Target: a longitudinal speed of sound of 5.8 km/s, within 0.1 km/s. Candidates: 11 crystals of space group P4/mmm. Method: PET-OMat-S in UPET, one candidate per run. The table below gives the mean atomic mass for each candidate.

| candidate | mean atomic mass (u) |
|---|---|
| LiBi | 108.0 |
| HfCdSeO2 | 80.4 |
| TiNbPb2O6 | 65.1 |
| In2Rh | 110.8 |
| TiTaMo2 | 105.2 |
| CuIr | 127.9 |
| Ni2CN | 35.9 |
| Al9Ni2Pt | 46.3 |
| Ti3NbN4 | 36.6 |
| TiNbAl2 | 48.7 |
| Zn2CdNi | 75.5 |

Earlier results for crystals of space group P4/mmm show that those with a higher mean atomic mass mostly have a lower longitudinal speed of sound. This guides the choice of candidates.

First run: Ni2CN, with a longitudinal speed of sound of 6.8 km/s. Since the value is above the target, TiNbAl2 is chosen next for its higher mean atomic mass of 48.7 u. It yields 6.4 km/s. Fitting a straight line to the last two points, the target corresponds to a mean atomic mass near 67.9 u. TiNbPb2O6, at 65.1 u, is the nearest candidate left and yields 5.8 km/s. With this result the target of 5.8 km/s is met. This is the crystal sought.